In this exercise, the minimum direct gap of 13 crystals that contain titanium is calculated candidate by candidate with PBE in SIESTA, until one is found at 3.2 eV within 0.1 eV. Earlier calculations provide the mean nearest-neighbour distance for every candidate. These values are collected below.

| candidate | structure | mean nearest-neighbour distance (Å) |
|---|---|---|
| TiO2 | P6_3/mmc | 1.82 |
| Ti2Pb3O7 | I4/mmm | 2.16 |
| ZrTiPb2O6 | R3m | 2.09 |
| PbTiO3 | Amm2 | 2.01 |
| HfTi3O8 | Pmmm | 2.10 |
| TiO2 | Pbcn | 1.88 |
| SrCaTi2O6 | P4/mmm | 2.11 |
| BaTiO3 | P4mm | 2.10 |
| TiSi2O6 | C2 | 1.66 |
| TiNiSn | half-Heusler | 2.58 |
| Lu2Ti2O7 | Fd-3m | 2.03 |
| Ti2SnO6 | C222 | 1.83 |
| BaCaTi2O6 | P4/mmm | 2.12 |

Earlier results for crystals that contain titanium show that those with a larger mean nearest-neighbour distance mostly have a smaller minimum direct gap. This guides the choice of the next candidate. We begin with Lu2Ti2O7, for which the calculation gives 2.6 eV. Too low a value calls for a smaller mean nearest-neighbour distance. The next candidate is TiO2 (Pbcn), at 1.88 Å, and it yields 2.6 eV. The value lies below the target, which points to a crystal with a smaller mean nearest-neighbour distance. For TiSi2O6, with 1.66 Å, the result is 4.3 eV. Joining the last two results by a straight line, we expect the target at a mean nearest-neighbour distance of roughly 1.80 Å. Among the candidates left, TiO2 (P6_3/mmc) (1.82 Å) is nearest, and its result is 3.2 eV. This crystal is therefore the one sought, and the search ends here.